### Finding the biaxial strain in the (001) plane that gives V5SiB2 (I4/mcm) a chosen in-plane stress

We want to find the biaxial strain in the (001) plane at which V5SiB2 (I4/mcm) has an in-plane stress of 5.2 GPa, give or take 1.0 GPa. To do so, we run calculations with AM05 in SIESTA. The calculations can only be carried out at a fixed set of settings, namely -2, -1, +1 and +2 %.

We begin at -2 %, which gives -11.8 GPa. With the current result too low, physics offers a clear hint: more stretching needs more tensile stress. Following that hint, the search moves to -1 %, which gives -5.7 GPa. Drawing a straight line through the two most recent results points to about +0.8 %. We take the closest setting, +1 %, and get 5.3 GPa. The target of 5.2 GPa has now been reached closely enough, and the search finishes after three runs.